**A target band gap among crystals that contain cadmium**

Here's a search through 9 crystals that contain cadmium for a band gap of 0.698 eV (tolerance 0.100 eV). Each band gap is an RPBE calculation in GPAW, done one candidate at a time.

These are the candidates, along with their mean atomic mass, which is already known:

```
candidate,mean atomic mass (u)
ZnCd2SeS2 (P3m1),72
Cd2TeO (P3m1),92
ZnCdC2O6 (R-3),30
ZnCdO2 (Pmc2_1),52
CdHgTeSe (R3m),130
CdF2 (fluorite),50
CdCO3 (R-3c),34
CdSiO3 (R-3c),38
In2CdSe4 (I-42m),94
```

The earlier results for crystals that contain cadmium point to a trend: a higher mean atomic mass mostly goes along with a smaller band gap. That's what guides the choice here.

Starting with ZnCdC2O6, the calculated band gap is 2.978 eV.

That's too high, so next is a crystal with a higher mean atomic mass: In2CdSe4, at 94 u. It gives 0.881 eV.

That's above the target. Next is CdHgTeSe, whose mean atomic mass is higher at 130 u, and it gives 0.000 eV.

After three runs, I have to report that the search came up empty. The results and the search rule both point to a mean atomic mass somewhere between 94 u and 130 u, and there's no untried candidate in that interval. In2CdSe4's value of 0.881 eV was the nearest we got.